# The share of S replaced by Se needed for a chosen band gap in Bi2Sb2Te3S3 (Cm)

Target: a band gap of 0.269 eV for Bi2Sb2Te3S3 (Cm), with a tolerance of 0.008 eV. We vary the share of S replaced by Se and calculate each case with LDA in GPAW 26.7.0. The atoms sit where a prior PBE+D3(BJ) relaxation put them. Any run has to use one of 0, 16.7, 50, 83.3 and 100 %. Settings in between are not available.

We start at 0 % and get 0.385 eV.

The first run used an end of the available range and gave a value above the target. Only settings on one side remain, so 50 % is run next. It gives 0.293 eV.

We moved toward the target but not far enough. The next run, at 83.3 %, gives 0.274 eV.

83.3 % gives 0.274 eV, which is within range of 0.269 eV. We are done after three runs.